Which of 11 crystals that contain antimony has a shear modulus of 23 GPa, within 1 GPa? The shear modulus is calculated for one candidate at a time with PBEsol in VASP.

The mean nearest-neighbour distance of each candidate is known from earlier calculations and is listed in the table below.

```
candidate    structure  mean nearest-neighbour distance (Å)
Co2Sb           P4/nmm                                 2.48
Li4Zn4SbP3       P-43m                                 2.51
NaSbO3             R-3                                 2.06
AlIn2SbAs2       I-4m2                                 2.60
Al2SbAs          F-43m                                 2.53
Al4Sb3As          Amm2                                 2.57
AlIn3Sb2As2         C2                                 2.59
BaSr2CaSb2O       I4mm                                 2.80
K2Be2SbAs        P-6m2                                 2.71
GaAlSb2           P2/m                                 2.59
Al4SbAs3          P3m1                                 2.49
```

Among crystals that contain antimony, a larger mean nearest-neighbour distance has mostly gone together with a lower shear modulus in earlier results. The search uses this as a guide. Starting with GaAlSb2, the calculated shear modulus is 26 GPa. The value is too high. We move to a larger mean nearest-neighbour distance and take AlIn2SbAs2 (2.60 Å), which gives 26 GPa. Since the value is too high, the next crystal should have a larger mean nearest-neighbour distance. The choice is K2Be2SbAs, at 2.71 Å, and it yields 27 GPa. The rule of thumb fails for K2Be2SbAs, whose result moved away from the target. The mean nearest-neighbour distance is not all that counts, and further candidates are tried. Because the last result exceeds the target, BaSr2CaSb2O is taken next for its larger mean nearest-neighbour distance of 2.80 Å. Its result is 24 GPa. This crystal is the one that was looked for, so the search ends here.